Calculations with GPAW at the PBEsol level are used to find the pressure at which LiMgAs (half-Heusler) has a minimum direct gap of 2.4 eV ± 0.1 eV. Calculations are available only at 0, 5, 10 and 20 GPa.

At 0 GPa, the first calculation yields 1.6 eV. Result of the first run, at an extreme setting: too low. Settings on one side are therefore excluded, and 10 GPa is run next. It gives 2.5 eV. This value meets the target within the tolerance, and the search is finished after two runs. The interpolated setting for exactly 2.4 eV is about 8.89 GPa.